### Solution sheet: pressure and the density of MgSnO2 (P4mm)

Task: find the pressure at which MgSnO2 (P4mm) has a density of 4.5 g/cm³, within 0.1 g/cm³. The runs use PBE+D3(BJ) in VASP 6.6.1. The choice of setting is limited to 0, 2, 4 and 8 GPa.

First run: 0 GPa. Result: 4.3 g/cm³.

The value so far is too low. We know that pressure raises the density. So the next setting is 4 GPa. It gives 4.8 g/cm³.

The last two runs give a straight line. It reaches the target at about 1.6 GPa. We run at 2 GPa, the nearest setting, and get 4.6 g/cm³.

That is close enough. The search took three runs.